At which pressure does the density of BaSrHfTiO6 (F-43m) come to 6.669 g/cm³, within 0.030 g/cm³? Calculations with CHGNet 0.3.0 in the chgnet package answer this. Keep in mind that calculations are possible at 0, 5, 10, 15 and 20 GPa only.

A first calculation at 5 GPa yields 6.887 g/cm³. So far the result is too high, and it is known that pressure raises the density. The search therefore continues with 0 GPa and obtains 6.684 g/cm³. The target of 6.669 g/cm³ is now met within the tolerance, and the search is complete.